**Searching crystals of space group P3m1 that contain nitrogen for a wanted minimum direct gap**

The goal is a minimum direct gap of 0.822 eV, within 0.070 eV. The candidates are 11 crystals of space group P3m1 that contain nitrogen. We compute them one by one using PBE in Quantum ESPRESSO. Earlier calculations already give the formation energy for each candidate. The table shows them.

<table>
<tr><th>candidate</th><th>formation energy (eV/atom)</th></tr>
<tr><td>YScBN3</td><td>-0.53</td></tr>
<tr><td>AlIn3N4</td><td>-0.19</td></tr>
<tr><td>Al2Ga3In3N8</td><td>-0.40</td></tr>
<tr><td>YScGaN3</td><td>-1.14</td></tr>
<tr><td>YScInN3</td><td>-1.08</td></tr>
<tr><td>GaB2PN2</td><td>-0.35</td></tr>
<tr><td>AlGa4InN6</td><td>-0.47</td></tr>
<tr><td>ScInAsN</td><td>-0.57</td></tr>
<tr><td>YScAlN3</td><td>-1.47</td></tr>
<tr><td>Ga2In3BN6</td><td>0.03</td></tr>
<tr><td>YGa5N6</td><td>-0.54</td></tr>
</table>

For crystals of space group P3m1 that contain nitrogen, a higher formation energy mostly goes with a smaller minimum direct gap. That is what earlier results show. So it guides which candidate we pick. First up is YScBN3, which gives 1.341 eV. That is too high. So we want a crystal whose formation energy is higher. We take AlIn3N4, with a formation energy of -0.19 eV/atom. It gives 0.177 eV. A linear estimate from the last two points says the formation energy should be about -0.38 eV/atom. The closest remaining candidate is Al2Ga3In3N8, with -0.40 eV/atom. Its result is 0.455 eV. We fell short. So we pick AlGa4InN6, which has a lower formation energy of -0.47 eV/atom. The result is 0.800 eV. This is close enough to 0.822 eV. So this crystal is the one we wanted.